How the biaxial strain in the (001) plane controls the band gap of Ba2TiSnO6 (Fm-3m)

The task is to find the biaxial strain in the (001) plane at which Ba2TiSnO6 (Fm-3m) has a band gap of 5.40 eV, to within 0.01 eV, using calculations with GLLB-SC in GPAW. All calculations start from structures that were relaxed with PBEsol in a previous step. Keep in mind that runs are available only at -2.25, -1.5, -0.75 and 0 %, so the answer has to be one of these values.

The first calculation, at 0 %, yields 5.22 eV. Run one took an extreme setting and fell short. Settings on one side are all that is left. Trying -0.75 % gives 5.31 eV. Fitting a straight line through the last two runs, we expect the target at about -1.50 %, so the next run is at -1.5 %, the nearest possible setting. It gives 5.40 eV. This lies within the tolerance of the target, so the search ends here.